We want to find the biaxial strain in the (001) plane at which ZrSiS (P4/nmm) has a maximum zone-centre phonon frequency without LO shift of 357.8 cm⁻¹, within 2.0 cm⁻¹. The runs are done with LDA in Quantum ESPRESSO 7.5. Keep in mind that calculations are available only at -1, -0.5, 0, +0.5 and +1 %, so the answer has to be one of these settings.

We start at 0 % and obtain 367.9 cm⁻¹. Since the result lies above the target and a single run shows no trend, we add a run at -0.5 %. It gives 378.8 cm⁻¹. A linear estimate from the last two points puts the target near +0.46 %. We take the closest setting, +0.5 %, and obtain 357.3 cm⁻¹. This is within the tolerance, so the search stops here.